## How the biaxial strain in the (10-10) plane is chosen to give Zn2GeSnO6 (R3) a wanted minimum direct gap

For Zn2GeSnO6 (R3), a minimum direct gap of 0.782 eV is wanted, with a tolerance of 0.030 eV. The biaxial strain in the (10-10) plane is changed from run to run, and the minimum direct gap is calculated each time with PBE in GPAW. Calculations can be run only at the following settings: -3, -1.5, 0, +1.5 and +3 %.

To begin with, a calculation is made at −3 %. It gives 1.451 eV. The first run was made at an end of the range, and the value obtained was too high. Only the settings on one side therefore remain, so 0 % is tried next. It gives 1.219 eV.

The value has moved towards the target, but not far enough. So the setting is moved further in the same direction, to +1.5 %, where 1.014 eV is obtained. A straight line through the last two runs reaches the target at about +3.2 %. The nearest setting available is +3 %, where 0.799 eV is obtained. The required accuracy has been reached, and the search is finished with four runs.

For reference, every run made so far is given below, in order.

```json
[
  {"strain (%)": -3, "minimum direct gap (eV)": 1.451},
  {"strain (%)": 0, "minimum direct gap (eV)": 1.219},
  {"strain (%)": 1.5, "minimum direct gap (eV)": 1.014},
  {"strain (%)": 3, "minimum direct gap (eV)": 0.799}
]
```